We search 12 crystals that contain arsenic for a crystal with an effective hole mass of 0.44 mₑ, accepting deviations up to 0.01 mₑ. Each candidate is calculated separately with PBEsol in the unnamed code.

The following table lists the band gap of each candidate, as known from earlier calculations.

| candidate | band gap (eV) |
|---|---|
| Al3AuAs2Se2 (P-4m2) | 0.45 |
| Al7SbAs6 (R3m) | 0.45 |
| Mg2GeSnAsP3 (P1) | 1.25 |
| Al5As4P (Imm2) | 1.30 |
| AlGa5As6 (R3) | 0.58 |
| AlInAsP (Pm) | 1.03 |
| Al4Sb3As (R3m) | 0.41 |
| Al5As4P (Cm) | 1.32 |
| Al4SbAs3 (Cm) | 1.05 |
| AlGaInAs3 (Cm) | 0.52 |
| ZnAl4As4Se (R3m) | 1.37 |
| Al5In2AsP6 (Cm) | 1.38 |

For crystals that contain arsenic, earlier results indicate that a larger band gap mostly comes with a larger effective hole mass, so the next candidate is picked accordingly.

For AlInAsP, with which the search opens, the result is 0.18 mₑ. The result is below the target, so we continue with Al5In2AsP6, a candidate with a larger band gap (1.38 eV), and obtain 0.43 mₑ. This lies within the tolerance around the target of 0.44 mₑ, so this crystal is the one sought, found after two runs.